A value of the pressure is looked for at which the lattice parameter a of Zr3HfO8 (P4/mmm) lies within 0.0020 Å of 3.5917 Å. The calculations are done in SevenNet with SevenNet-0. Runs are restricted to a fixed set of settings, namely 0, 2.5, 5 and 7.5 GPa.

First, the calculation is run at 5 GPa, giving 3.6022 Å.

The result obtained so far is too high. This can be corrected by using the fact that pressure usually shortens the lattice parameters. On that basis 7.5 GPa is chosen, giving 3.5903 Å.

The difference from the target, 3.5917 Å, is now within the tolerance, so the search can be ended.

For exactly 3.5917 Å, a setting of about 7.21 GPa would be needed, if the runs are interpolated.